The task was to find which of 11 films that contain iridium had a density of states near the Fermi level of 1.060 states/eV per atom, within 0.040 states/eV per atom. The density of states near the Fermi level was calculated with PBEsol in VASP for one candidate at a time. Before the search began, we collected the mean nearest-neighbour distance of each candidate from earlier calculations, as shown in the table.

| candidate | crystal structure | film | mean nearest-neighbour distance (Å) |
|---|---|---|---|
| Rh3Ir2(111) | – | 11 Å, Ir at the surface | 2.656 |
| Zr2Ir(101) | I4/mcm | 8.5 Å | 2.648 |
| IrRu2Ge3(111) | – | 14 Å, Ir at the surface | 2.479 |
| IrCS4(010) | P2_1/c | 8.5 Å | 1.875 |
| Ni2CuIr(110) | Pmmm | 8.4 Å | 2.508 |
| Al2CuIr(110) | P4/mmm | 6.3 Å | 2.544 |
| PtIrSiGe(010) | P2_1/m | 7.2 Å | 2.377 |
| IrW(100) | Pmma | 13.3 Å | 2.656 |
| V2AlIr(110) | – | 8 Å, Al at the surface | 2.566 |
| Ir6Ru(100) | C2/m | 8.5 Å | 2.608 |
| LaIrSi3(100) | I4mm | 8.5 Å | 2.511 |

Earlier results for films that contain iridium showed that those with a larger mean nearest-neighbour distance mostly had a higher density of states near the Fermi level, and this guided the choice of candidates. First, IrCS4(010) was calculated, giving a density of states near the Fermi level of 0.324 states/eV per atom. The result was below the target, and we moved to a larger mean nearest-neighbour distance with PtIrSiGe(010) (2.377 Å), which gave 0.462 states/eV per atom. That was too low, so a crystal with a larger mean nearest-neighbour distance came next: Rh3Ir2(111), whose mean nearest-neighbour distance was 2.656 Å. It gave 1.315 states/eV per atom. From the last two results, a linear estimate pointed to a mean nearest-neighbour distance of about 2.573 Å. Among the remaining candidates, V2AlIr(110) was closest, with 2.566 Å, and its result was 1.030 states/eV per atom. That result matched 1.060 states/eV per atom within the tolerance, so the search stopped after four runs.